The biaxial strain in the (001) plane at which MgO (rock salt) reaches a target maximum zone-centre phonon frequency without LO shift

The task is to set the biaxial strain in the (001) plane so that the maximum zone-centre phonon frequency without LO shift of MgO (rock salt) is 446 cm⁻¹, give or take 3 cm⁻¹. We use PBEsol calculations in VASP. The runs are limited to 0, +0.8, +1.6 and +2.4 %.

The first result, at +1.6 %, is 429 cm⁻¹. The value is too low. With only one run, we do not know which direction helps. We try 0 % next and get 393 cm⁻¹. A linear estimate from the last two runs gives about +2.36 %. The closest setting we have is +2.4 %. The run there gives 445 cm⁻¹. This result is within the tolerance. The search took three runs in total.